We have 13 crystals of space group R-3 and want the one whose maximum zone-centre phonon frequency without LO shift is 798.81 cm⁻¹, within 20.00 cm⁻¹. Each candidate gets its own LDA calculation in SIESTA, one after another. We already know the mean atomic mass of all the candidates:

| candidate | mean atomic mass (u) |
|---|---|
| LiNbO3 | 29.6 |
| MgHfF6 | 39.6 |
| AsTe3H | 91.7 |
| LiBiO3 | 52.8 |
| TiW2Se6 | 98.8 |
| Li2TaNbO6 | 38.4 |
| TiNb2Se6 | 78.6 |
| CdSiO3 | 37.7 |
| CdPbO3 | 73.5 |
| AlGaS3 | 38.6 |
| CdSnO3 | 55.8 |
| AlGaSe3 | 66.7 |
| MgSnO3 | 38.2 |

We lean on earlier results for crystals of space group R-3 here, which show that those with a higher mean atomic mass mostly have a lower maximum zone-centre phonon frequency without LO shift.

Our first pick is AsTe3H. It comes out at 663.12 cm⁻¹. We're below the target, so we pick CdPbO3, whose mean atomic mass of 73.5 u is lower. That gives 544.49 cm⁻¹. The result for CdPbO3 moved away from the target, against the rule of thumb, so the mean atomic mass isn't the whole story. Still, the search goes on. Since that is too low, MgHfF6, with a lower mean atomic mass of 39.6 u, is next. Result: 707.54 cm⁻¹. The value is too low. The next choice is therefore LiNbO3, which has a lower mean atomic mass of 29.6 u, and its result is 783.68 cm⁻¹. That settles it: this crystal is the one we were looking for.